Our target is an in-plane stress of 3.7 GPa for Sc3Co2Ge3 (Cmcm), within 0.4 GPa, and the setting to vary is the biaxial strain in the (001) plane. Each run is a MACE-MPA-0 calculation in MACE. The choice is limited, as the calculations can be carried out only at -2, -1, +1 and +2 %.

At -2 %, the starting point, the result is -3.9 GPa.

Because more stretching needs more tensile stress, a value that is too low points towards +1 %. Running that setting yields 1.8 GPa.

Drawing a straight line through the two most recent results puts the target near +2.0 %. We run at +2 %, the closest setting on offer, and get 3.4 GPa.

This falls within the tolerance of the target, and the search ends after three runs.